# Step by step: matching a target density among crystals of space group R3m

Which of these 15 crystals of space group R3m has a density of 4.237 g/cm³, to within 0.200 g/cm³? To find out, we calculate the density for one candidate at a time, using MACE-MPA-0 in MACE.

We already know the mean atomic mass of every candidate. It is shown in the table below.

```
candidate	mean atomic mass (u)
MgHgSe2	95.71
TiMoN	52.61
InBAsN	53.64
AlInBi2	139.94
GaIn6P7	69.68
Ga5SbAs2P2	68.22
Sc3PO7	25.26
AlIn4P5	64.11
GaIn3Au3Sb	140.86
Cd2AgAuSb2	128.86
Si8SnC	35.54
Zn2SeS	60.45
Ga2BiP	94.85
ZnGaIn3CdO8	51.43
Si7GeC8	22.83
```

Let us use what is already known about crystals of space group R3m. For these crystals, earlier results show that a higher mean atomic mass mostly comes with a higher density, and this helps us decide which candidate to try. We start with Ga2BiP, whose density comes out as 5.886 g/cm³. The result is above the target. Moving to a lower mean atomic mass leads to AlIn4P5, whose mean atomic mass is 64.11 u. The calculation gives 4.193 g/cm³. This lies close enough to 4.237 g/cm³, so the search ends with this crystal after two runs.